### Selecting from crystals of space group Pnma a crystal with a wanted volume per atom

Find, among 10 crystals of space group Pnma, one with a volume per atom of 11.68 Å³ within 0.40 Å³. Each candidate is calculated in turn with MACE-MPA-0 in MACE.

The candidates, with their known mean atomic mass:

<table>
<tr><th>candidate</th><th>mean atomic mass (u)</th></tr>
<tr><td>BiSI</td><td>122.65</td></tr>
<tr><td>V2O3</td><td>29.98</td></tr>
<tr><td>ZrGe</td><td>81.93</td></tr>
<tr><td>VO2</td><td>27.65</td></tr>
<tr><td>MnRhSi</td><td>61.98</td></tr>
<tr><td>FeB2</td><td>25.82</td></tr>
<tr><td>MgZrO3</td><td>32.71</td></tr>
<tr><td>IrSi</td><td>110.15</td></tr>
<tr><td>NbMnP</td><td>59.61</td></tr>
<tr><td>ZnAl2O4</td><td>26.19</td></tr>
</table>

Use the trend found earlier for crystals of space group Pnma: a higher mean atomic mass mostly means a larger volume per atom.

1. Calculating NbMnP first yields a volume per atom of 13.19 Å³.
2. Too high, so the next pick has a lower mean atomic mass: MgZrO3, 32.71 u, giving 11.86 Å³.

Its value matches 11.68 Å³ within the tolerance, so this is the crystal looked for.